On the strain along [11-20] under uniaxial stress needed for a given density in Zr5Al2C3 (R-3m)

Which strain along [11-20] under uniaxial stress gives Zr5Al2C3 (R-3m) a density of 5.523 g/cm³, within 0.010 g/cm³, is determined here by calculations with r2SCAN in the unnamed code. Runs could be performed at -3, -1.5, 0, +1.5 and +3 % and at no other settings.

Starting at 0 %, the value obtained is 5.474 g/cm³. The value so far was too low. Since stretching a crystal usually lowers its density, the next run moved to −1.5 %, which gave 5.524 g/cm³. The result falls within the tolerance, which concluded the search. Interpolating between the runs places the exact value of 5.523 g/cm³ at about −1.47 %.